Which biaxial strain in the (110) plane sets the effective electron mass of ZrO2 (P4_2/nmc) to a given value

Target: effective electron mass of ZrO2 (P4_2/nmc) equal to 0.752 mₑ within 0.006 mₑ, varying biaxial strain in the (110) plane. Method PBE, code Quantum ESPRESSO 7.5. Only -3.6, -2.4, -1.2 and 0 % can be run, and nothing in between.

A first run at -1.2 % yields 0.799 mₑ. Too high. With a single point the direction is unknown, so a second run at 0 %: 0.820 mₑ. From a linear estimate the target lies at about -3.9 %, so next is -3.6 %, the closest available. It gives 0.739 mₑ. The target is bracketed by -3.6 % and -1.2 %. At -2.4 %, between the two, the result is 0.770 mₑ. The search ends without a setting inside the tolerance. 0.752 mₑ lies between the results of the neighbouring settings -3.6 % and -2.4 %. Of the two, -3.6 % is closer, with 0.739 mₑ. Drawing a straight line between both results gives about -3.1 % at the target.